Here is the question. At which biaxial strain in the (001) plane does the product of resistivity and mean free path of ZrN (rock salt) reach 6.539 ×10⁻¹⁶ Ω m², within 0.004 ×10⁻¹⁶ Ω m²? We answer it with PBEsol calculations in the unnamed plane-wave code. There are runs at -3, -2, -1 and 0 %. Those are the only settings we can use.

First try: 0 %. That gives 6.548 ×10⁻¹⁶ Ω m². With the extreme setting yielding an excessive value in the first run, the remaining candidates all lie on a single side. The subsequent calculation at −1 % returns 6.539 ×10⁻¹⁶ Ω m². This is close enough to 6.539 ×10⁻¹⁶ Ω m². We are done, after two runs.